## HfO2 (P4_2/nmc): determination of the biaxial strain in the (001) plane that yields a specified mean nearest-neighbour distance

For HfO2 (P4_2/nmc), the biaxial strain in the (001) plane was sought at which the mean nearest-neighbour distance equals 2.0848 Å to within 0.0020 Å, using GPAW with PBE. Calculations are available only at -1.6, -0.8, 0, +0.8 and +1.6 %.

An initial calculation at 0 % resulted in 2.0815 Å. As the result is too low and stretching a crystal usually moves its atoms apart, the search was moved accordingly. With +0.8 %, 2.0893 Å was obtained. It was found that 2.0848 Å falls between the results for 0 % and +0.8 %, which are neighbouring settings, while neither result is within the tolerance. The search was therefore ended without a match. 0 % is the closest, at 2.0815 Å. A linear estimate places the target at about +0.34 %.